In this example we search among 14 crystals of space group Pmm2. The goal is a minimum direct gap of 1.2 eV, within 0.1 eV. We run LAK calculations in VASP, one candidate after another. All structures had been relaxed in advance. That relaxation used r2SCAN, a different method.

The table below lists the mean atomic mass of every candidate. These values are already known.

```
candidate	mean atomic mass (u)
Li2TaNbO6	38.37
Si3GeSn4	78.97
TiWO5	44.53
ZrTiSn2O6	47.25
K2TaNbO6	44.80
Ba2ZrTiO6	50.97
Si3Ge5	55.93
Mg3Zn2Cd3O8	41.81
BaSrZr2O6	50.34
Sr2HfPbO6	65.69
Cd8Te7Se	116.97
WSnO5	54.65
AlIn5Sb2As4	95.36
W3MoO12	52.47
```

Earlier work on crystals of space group Pmm2 gives us a hint. If the mean atomic mass is higher, the minimum direct gap is mostly smaller. We follow this hint when choosing.

First we calculate Si3GeSn4. The result is 0.2 eV. This result is too low. So we pick a crystal with a lower mean atomic mass. We choose Si3Ge5, whose mean atomic mass is 55.93 u. It gives 1.2 eV. This crystal is the one we wanted. The search ends after two runs.